**Searching germanium-doped crystals for a chosen substitution energy**

Which of 10 germanium-doped crystals has a substitution energy of 0.79 eV, within 0.10 eV? We calculated the substitution energy one candidate at a time with PET-OMat-S in UPET.

The table below lists the distance to the site's neighbours of each candidate, as known from earlier calculations.

| candidate | crystal structure | defect | mean distance to neighbours (Å) |
|---|---|---|---|
| AuSb2 | Pa-3 | Ge-doped, cell of 24 atoms | 2.6988 |
| LaCu2Si2 | I4/mmm | Ge-doped, cell of 25 atoms | 2.5073 |
| ZrSiO4 | I4_1/amd | Ge-doped, cell of 36 atoms | 1.7470 |
| AlAs | NiAs type | Ge-doped, cell of 72 atoms | 2.6935 |
| GaAl3N4 | Cm | Ge-doped, cell of 32 atoms | 1.9026 |
| Ga4AsN3 | P-43m | Ge-doped, cell of 32 atoms | 2.0614 |
| GaInTe2 | I4/mcm | Ge-doped, cell of 32 atoms | 2.7130 |
| P3N5 | Imm2 | Ge-doped, cell of 32 atoms | 1.8041 |
| BP | zinc blende | Ge-doped, cell of 54 atoms | 2.0424 |
| Al2O3 | R3m | Ge-doped, cell of 35 atoms | 1.8450 |

Earlier results for germanium-doped crystals show that those with a larger distance to the site's neighbours mostly have a lower substitution energy, which guides the choice among these candidates.

We started with Ge-doped Al2O3, which gives 5.50 eV. Too high, so a larger distance to the site's neighbours was needed next. Ge-doped GaInTe2, with a distance to the site's neighbours of 2.7130 Å, yields 0.84 eV. This is within the tolerance, so the crystal sought has been found after two runs.